To find the strain along [001] under uniaxial stress at which the mean nearest-neighbour distance of LaTiAlSnO6 (F-43m) comes to 2.048 Å within 0.001 Å, we ran PET-OMAD-S calculations in UPET. The possible settings were -3.6, -2.4, -1.2 and 0 %, and runs were restricted to these.

We started at -1.2 %, which gave 2.057 Å.

Because stretching a crystal usually moves its atoms apart and the last result was too high, the next setting followed directly: -3.6 %. Its run gave 2.040 Å.

From a linear estimate through the last two runs, the target lay at about -2.5 %. We ran the nearest available setting, -2.4 %, and got 2.048 Å.

The value was within the tolerance, so we stopped after three runs.